This study searches for the biaxial strain in the (001) plane that brings the density of NiCu (P4/mmm) to 9.506 g/cm³, to within 0.008 g/cm³, using r2SCAN calculations in the unnamed code. Runs can be performed at -2.4, -1.6, -0.8 and 0 %, and at no settings in between.

We start at 0 %, where the calculation yields 9.344 g/cm³. At this point the result is too low. It is known that stretching a crystal usually lowers its density. This points the search toward -1.6 %, where the value is 9.448 g/cm³. A linear estimate from the last two results places the target near -2.49 %, so the next run is at -2.4 %, the closest available setting. It yields 9.511 g/cm³. That value is close enough to the target of 9.506 g/cm³, and no further runs are needed.